We want to find the share of Hf replaced by Ti at which ZrHf3O8 (P-42m) has a band gap of 5.1 eV, give or take 0.1 eV. To find it, we run LAK calculations in VASP. Before these calculations, all structures were relaxed with r2SCAN. The available settings are limited to 0, 33.3, 66.7 and 100 %.

We start at 33.3 % and get 4.0 eV. That is too low, and a single run doesn't tell us which way to go, so a second run is made at 66.7 %. It gives 3.5 eV. The last step went the wrong way, so we try 0 %, on the other side. It gives 5.1 eV. This lies within the tolerance around the target of 5.1 eV, and the search stops after three runs.